# Finding the strain along [010] under uniaxial stress that gives Ga6InSb7 (Imm2) a chosen volume per atom

The aim here is to find the strain along [010] under uniaxial stress that gives Ga6InSb7 (Imm2) a volume per atom of 29.25 Å³, within 0.02 Å³. All runs use PBEsol, in VASP. The calculations cover only the settings -0.75, 0, +0.75 and +1.5 %.

Starting at 0 %, the value is 29.37 Å³.

The next run uses −0.75 % and gives 29.26 Å³. This choice follows from the last result, which was too high, and from the fact that stretching a crystal usually gives it more volume.

This lies close enough to the target of 29.25 Å³. The search stops after two runs.